At which biaxial strain in the (001) plane does the maximum zone-centre phonon frequency without LO shift of FeRh (CsCl type) equal 214.9 cm⁻¹, within 1.0 cm⁻¹? The question is answered by PBEsol calculations in GPAW 26.7.0. Runs are restricted to the settings -4.5, -3, -1.5 and 0 %.

The first run, at 0 %, gives 198.7 cm⁻¹.

The value from the first run was too low, and that run already used an extreme setting. So the search can only go one way. -3 % comes next and gives 214.3 cm⁻¹.

This satisfies the tolerance. In total the search comprised two runs.